# A search over biaxial strain in the (0001) plane for a chosen band gap of GaInAsP (R3m)

To find the biaxial strain in the (0001) plane at which GaInAsP (R3m) had a band gap of 0.366 eV, within 0.005 eV, a series of r2SCAN calculations was run in VASP. Runs were possible at 0, +1.2, +2.4 and +3.6 % and at no intermediate or further settings.

A first run was made at 0 % and gave 0.447 eV.

At the outermost setting the value was too high. This left the settings on one side only, and of these +1.2 % was taken next. It gave 0.404 eV.

A linear estimate from the last two runs put the target at about +2.3 %, so the next run was made at the nearest available setting, +2.4 %. It gave 0.368 eV.

This was within the tolerance, and the search ended there.